## Screening crystals of four elements by band gap

Calculations with r2SCAN in the unnamed code are used to find which of 11 crystals of four elements has a band gap of 4.43 eV, within 0.20 eV. They are made for one candidate at a time.

What we know in advance is the mean atomic mass of each candidate, shown in the table below.

| candidate | structure | mean atomic mass (u) |
|---|---|---|
| Cu2ZnSnSe4 | I-4 | 78 |
| RbAlMo2O8 | P-3m1 | 36 |
| Rb2LiScF6 | Fm-3m | 34 |
| BeCu2SiS4 | I-42m | 37 |
| BaZnPF | P4/nmm | 63 |
| Sr2ZnMoO6 | I4/m | 43 |
| La2FeCo2C | Immm | 77 |
| Cs2NaScCl6 | Fm-3m | 55 |
| Pb5Bi2Te2S6 | P-3m1 | 127 |
| Ba2CaTeO6 | Fm-3m | 54 |
| Sr2TaNO3 | Immm | 60 |

Among crystals of four elements, a higher mean atomic mass has mostly gone together with a smaller band gap in earlier results, and the search makes use of this. The search starts with Cu2ZnSnSe4. Its band gap is 0.08 eV. Too low. Following the rule of thumb, we choose Rb2LiScF6, whose mean atomic mass of 34 u is lower, and find 7.58 eV. A straight line through the last two results puts the target at a mean atomic mass of about 52 u. Of the remaining candidates, Ba2CaTeO6 comes nearest, at 54 u, and it gives 4.17 eV. The result lies below the target. We therefore turn to a crystal with a lower mean atomic mass, namely Sr2ZnMoO6 (43 u), and obtain 2.51 eV. Against expectation, Sr2ZnMoO6 ends up further from the target. The mean atomic mass is a guide, not a law, and the search continues. Since the value is too low, the next candidate is RbAlMo2O8, with a lower mean atomic mass of 36 u. Its result is 4.36 eV. The result meets the target of 4.43 eV within the tolerance, and this crystal is the one sought.